# Worked example: finding the biaxial strain in the (0001) plane at which CaZn2P2 (P-3m1) reaches a chosen strain normal to the plane

We want the biaxial strain in the (0001) plane that brings the strain normal to the plane of CaZn2P2 (P-3m1) to 1.052 %, with a tolerance of 0.100 %. To find it, we run calculations with LDA in CP2K at several settings. For this exercise, a calculation can be done at -2, -1, +1 and +2 %, but not in between or beyond these values.

We start at +2 %. The result is -1.106 %. The value so far is too low. Since a crystal that is stretched in a plane usually gets thinner across it, the next setting should be +1 %. It gives -0.554 %. From the last two results, a straight line suggests about -1.9 %. So we try -2 %, the nearest available setting. The result is 1.109 %. That is close enough to the target of 1.052 %, and we can stop.

All of the runs so far are collected in the following table, listed in the order they were made.

```
strain (%),normal strain (%)
2,-1.106
1,-0.554
-2,1.109
```